# Density across crystals of space group R-3m: finding a suitable candidate

Using SCAN in VASP, we calculate the density of 8 crystals of space group R-3m one by one until we find a value within 0.2 g/cm³ of 5.8 g/cm³.

The candidates and their known mean atomic mass are listed below.

```
candidate  mean atomic mass (u)
CoPt3Si8                  72.40
GaAlN2                    31.18
PbSnS2                    97.51
NiIr                     125.46
ScAuTe2                  124.28
CoNi6Pt                   75.77
TiAl                      37.42
MgZrN2                    35.89
```

Earlier results for crystals of space group R-3m show that those with a higher mean atomic mass mostly have a higher density. We use this to guide the choice of the next candidate.

The calculation for ScAuTe2, our first candidate, returns 6.4 g/cm³. To bring the value down toward the target, we try a lower mean atomic mass. CoNi6Pt, at 75.77 u, gives 11.3 g/cm³. The result for CoNi6Pt moved away from the target, against the rule of thumb, so mean atomic mass is not all that counts. The search continues. Since the value is too high, the next choice is GaAlN2, whose mean atomic mass of 31.18 u is lower. It yields 5.9 g/cm³. That result is within the tolerance, so this crystal is the one sought.